At which share of Te replaced by Se does the formation energy of NbBiTe4 (Pmn2_1) reach -0.51 eV/atom, within 0.02 eV/atom? Calculations with LDA in SIESTA answer this. Runs are available only at 0, 25, 62.5, 87.5 and 100 %.

The first run, at 25 %, gives -0.26 eV/atom. This is too high, and one run does not show which way to go. A second run at 87.5 % gives -0.48 eV/atom. A linear estimate points to roughly 96 %, so the next run is at the nearest setting, 100 %. It gives -0.52 eV/atom. This lies within the tolerance of the target, so the search ends.